For CoNiSi4 (C2/m), the biaxial strain in the (001) plane is changed until the volume per atom comes to 12.49 Å³, within 0.02 Å³. Method: PBEsol. Program: VASP 6.6.1. Runs are available only at -1.5, -0.75, 0, +0.75 and +1.5 %.

First run: 0 %, giving 12.64 Å³. The value is too high, and stretching a crystal usually gives it more volume. So −0.75 % comes next. It gives 12.55 Å³. A straight line through the two latest runs meets the target at about −1.25 %. At −1.5 %, the nearest setting, the run gives 12.45 Å³. No available setting hits 12.49 Å³. Between −1.5 % and −0.75 % the result crosses the target, but both ends fall outside the tolerance. Nearest: −1.5 %, 12.45 Å³. Straight-line estimate: about −1.20 %.